# The elastic constant C33 of crystals of space group P3m1 that contain carbon and the search for a target value

The question is which of 9 crystals of space group P3m1 that contain carbon reaches an elastic constant C33 of 133 GPa, with a tolerance of 20 GPa. MACE-MPA-0 calculations in MACE test one candidate at a time. The table lists the formation energy for each candidate, taken from earlier calculations.

```
candidate,formation energy (eV/atom)
Ge3Pb2C,0.5467
Al5Ga5P2C6,0.1432
In2CS,0.2945
HfHgCO,-0.6398
Nb6WC2N5,-0.6859
Si2PbC3,0.4549
Ta3Nb4WC4,-0.5114
Ti2TaCN2,-0.9834
HfSi4Ge2C3,-0.0354
```

Earlier results for crystals of space group P3m1 that contain carbon show that those with a higher formation energy mostly have a lower elastic constant C33, and this guides the choice. The first calculation, for HfSi4Ge2C3, gives 257 GPa. That lies above the target. Choosing a higher formation energy leads to In2CS, at 0.2945 eV/atom, which gives 76 GPa. A linear estimate puts the target near a formation energy of 0.1906 eV/atom, so Al5Ga5P2C6, the nearest remaining at 0.1432 eV/atom, comes next. The result is 251 GPa. After three runs, the search ends without a match. The results and the search rule point to a formation energy between 0.1432 eV/atom and 0.2945 eV/atom, and none of the remaining untried candidates lies in that range. The closest was In2CS, with 76 GPa.